The task is to find the strain along [1-100] under uniaxial stress that gives SrGa2 (P6/mmm) a maximum zone-centre phonon frequency without LO shift of 220.7 cm⁻¹ within 2.0 cm⁻¹. Each run is an r2SCAN calculation in VASP 6.6.1. Runs are restricted to the following settings: -4.5, -3, -1.5 and 0 %.

A first calculation at -1.5 % returns 232.6 cm⁻¹. That is too high, and one run does not show which way to go, so the second run is at -3 %. It gives 240.6 cm⁻¹. The straight line through the two most recent points crosses the target at about +0.7 %. Running at 0 %, the nearest option, gives 220.2 cm⁻¹. That is within the tolerance, so the search stops here.

Here are all the runs described above, in the order they were made:

```
strain (%)  max. phonon at Γ, no LO shift (cm⁻¹)
-1.5                                       232.6
-3                                         240.6
0                                          220.2
```